Finding the share of Ga replaced by Al that gives Li2GaRh (F-43m) the wanted density

The aim is to locate the share of Ga replaced by Al for which Li2GaRh (F-43m) has a density of 4.8 g/cm³, accurate to 0.1 g/cm³, and VASP 6.6.1 calculations at the LAK level serve this purpose. It should be kept in mind that the available settings are limited to 0, 25, 50, 75 and 100 %.

A calculation at 50 % provides the starting value of 5.0 g/cm³. This value is too high, and since a single run cannot show which direction to take, a second run is made at 75 %, giving 4.7 g/cm³. Since this meets the target of 4.8 g/cm³ within the tolerance, the search ended here, having required two runs in all.